CaSnCl4 (P4/nmm): effective electron mass against pressure

Runs with rev-vdW-DF2 in VASP are used to find the pressure at which CaSnCl4 (P4/nmm) reaches an effective electron mass of 0.54 mₑ. A deviation of up to 0.01 mₑ is accepted. Runs are possible only at 0, 1, 2, 3 and 4 GPa.

We start at 2 GPa. The result is 0.56 mₑ. This is too high. One run does not show which way to go. A second run at 0 GPa gives 0.63 mₑ. Drawing a straight line through the last two results gives about 2.6 GPa. The nearest setting we can use is 3 GPa. There the value is 0.54 mₑ. The result lies within the tolerance. No further runs are needed.

All runs described above are listed here in order.

| pressure (GPa) | electron mass (mₑ) |
|---|---|
| 2 | 0.56 |
| 0 | 0.63 |
| 3 | 0.54 |